Which of the 14 point defects in crystals that contain oxygen has a maximum gap near the Fermi level of 2.032 eV, to within 0.100 eV? Calculations with SOGGA in VASP answer this, taking one candidate at a time.

The table lists the distance to the site's neighbours of each candidate as obtained in earlier calculations.

| candidate | crystal structure | defect | mean distance to neighbours (Å) |
|---|---|---|---|
| MgMoO4 | P2/c | V-doped, cell of 24 atoms | 1.7853 |
| Bi2SeO2 | I4/mmm | Au-doped, cell of 25 atoms | 2.5449 |
| ZrO2 | P2_1/c | Ni-doped, cell of 24 atoms | 2.0786 |
| TiO2 | P4_2/mnm | Pt-doped, cell of 24 atoms | 1.9926 |
| GeO2 | P4_2/mnm | Pt-doped, cell of 24 atoms | 1.9729 |
| CuScO2 | P6_3/mmc | Y-doped, cell of 32 atoms | 2.2176 |
| AlCuO2 | P6_3/mmc | 25% Pb | 2.3072 |
| HfSiO4 | I4_1/amd | Pd-doped, cell of 48 atoms | 2.2220 |
| MgO2 | Pa-3 | Se-doped, cell of 48 atoms | 1.8227 |
| CaV2O6 | C2/m | S-doped, cell of 54 atoms | 2.0588 |
| HfNb3O6 | R-3 | Zr-doped, cell of 40 atoms | 2.0971 |
| SrTiO3 | I4/mcm | As-doped, cell of 40 atoms | 1.8535 |
| Ba2SnO4 | I4/mmm | Bi-doped, cell of 35 atoms | 2.1896 |
| Zn4GeSnO8 | F-43m | Cd-doped, cell of 28 atoms | 2.2441 |

Earlier results for point defects in crystals that contain oxygen show that those with a larger distance to the site's neighbours mostly have a smaller maximum gap near the Fermi level. This guides the choice of the next candidate.

Bi-doped Ba2SnO4 is calculated first. Its maximum gap near the Fermi level is 1.764 eV.

The result falls short of the target. The next candidate has a smaller distance to the site's neighbours: Zr-doped HfNb3O6 (2.0971 Å), giving 0.962 eV.

The result for Zr-doped HfNb3O6 moved away from the target, contrary to the rule of thumb, so the distance to the site's neighbours does not determine the outcome alone. The search continues. Since the value lies below the target, As-doped SrTiO3 is chosen for its smaller distance to the site's neighbours of 1.8535 Å. It yields 2.092 eV.

This is the crystal sought. The search is complete after three runs.